Calculations with MACE-MPA-0 in MACE 0.3.16 are carried out on 15 crystals that contain tellurium, one at a time, to find one with a density of 7.750 g/cm³, within 0.200 g/cm³. The known values of mean atomic mass for the candidates are given below.

| candidate | mean atomic mass (u) |
|---|---|
| CdPb5Te6 (C2/m) | 159.50 |
| ZnSnTeC (R3m) | 80.93 |
| Mg3Zn3TeSe3S2 (Pm) | 58.14 |
| CoCuTe4 (P2_1/c) | 105.48 |
| RhTe2 (Pa-3) | 119.37 |
| Cd5TeSe2S2 (I-4m2) | 91.17 |
| NbVTe4 (Cmmm) | 109.04 |
| Zn5BeTeS5 (P3m1) | 51.98 |
| ZrTe2 (Pa-3) | 115.47 |
| Mg2Ge2Te3Se2S (Cm) | 76.67 |
| In2Ag2Te3Se (Fmm2) | 113.39 |
| Cu3SbTe4 (Fmm2) | 102.85 |
| K2TeBrF6 (Fm-3m) | 39.97 |
| TeO2 (rutile) | 53.20 |
| Sn4Pb6Te6SeS3 (C2) | 132.94 |

The selection of candidates is guided by earlier results for crystals that contain tellurium, in which a higher mean atomic mass mostly goes with a higher density. The first calculation is carried out for Zn5BeTeS5 and yields a density of 4.189 g/cm³. This is too low, so a crystal with a higher mean atomic mass is chosen next: Sn4Pb6Te6SeS3, with a mean atomic mass of 132.94 u. It gives 6.991 g/cm³. A linear estimate from the two most recent results puts the target near a mean atomic mass of 154.87 u. The nearest remaining candidate is CdPb5Te6 (159.50 u), which yields 7.743 g/cm³. This is the crystal that was sought, and the search concludes here.